## Finding the biaxial strain in the (11-20) plane that gives ZnCdO2 (R3m) a prescribed maximum zone-centre phonon frequency without LO shift

The question to be answered is at which biaxial strain in the (11-20) plane the maximum zone-centre phonon frequency without LO shift of ZnCdO2 (R3m) reaches 528.91 cm⁻¹, within 0.70 cm⁻¹. It is answered by calculations with PBE+D4 in CP2K. Calculations can be carried out at the following settings only: -1, -0.5, 0, +0.5 and +1 %.

The first run, at 0 %, gives 532.32 cm⁻¹.

This is too high, and from a single run the direction of the next step cannot be known. A second run is therefore made at −1 %, giving 537.76 cm⁻¹.

The linear estimate from the last two runs is about +0.63 %. Since +0.5 % is the nearest available setting, it is chosen, and it gives 528.68 cm⁻¹.

The result agrees with the target within the tolerance, so the search is stopped after three runs.